The task is to determine the pressure at which the band gap of CdF2 (fluorite) reaches 3.14 eV, within 0.01 eV. This is addressed by calculations with PBEsol in Quantum ESPRESSO. Only the following settings can be evaluated: 0, 2.5, 5 and 10 GPa.

At 5 GPa, the initial run gives 3.02 eV.

The value is too low, and one run alone does not indicate the direction of change. A second run at 10 GPa gives 3.14 eV.

This meets the tolerance, and the search is complete after two runs.